### Setting the maximum zone-centre phonon frequency without LO shift of WSi2 (I4/mmm) through the biaxial strain in the (100) plane

For WSi2 (I4/mmm), we look for the biaxial strain in the (100) plane giving a maximum zone-centre phonon frequency without LO shift of 445.1 cm⁻¹, accepting results within 1.0 cm⁻¹. The calculations use revPBE in SIESTA. The permitted settings are fixed at -1.5, -1, -0.5 and 0 %, and no other values can be requested.

A first calculation at -1 % returns 457.1 cm⁻¹. This is too high, and one run does not show which way to go, so a second run is made at -1.5 %. It gives 465.5 cm⁻¹. Drawing a straight line through the two most recent points suggests about -0.29 %. The closest setting that can be used is -0.5 %, yielding 450.3 cm⁻¹. The last two runs, joined by a straight line, point to about -0.16 %. Running at the nearest available setting, 0 %, gives 445.1 cm⁻¹. This meets the target of 445.1 cm⁻¹ within the tolerance, which concludes the search.